Using Quantum ESPRESSO with rev-vdW-DF2, we search for the pressure that brings the band gap of ZnSnO2 (P4mm) to 1.48 eV within 0.04 eV. Only the settings 0, 2, 4 and 6 GPa are admissible for the calculations.

A first calculation at 6 GPa returns 0.72 eV. The opening run at the edge of the range produced a value that is too low. With one side excluded, the search continues at 4 GPa, which yields 0.95 eV. A straight line through the last two runs reaches the target at about −0.6 GPa. The nearest available setting, 0 GPa, gives 1.50 eV. After three runs, 0 GPa satisfies the target with a value of 1.50 eV.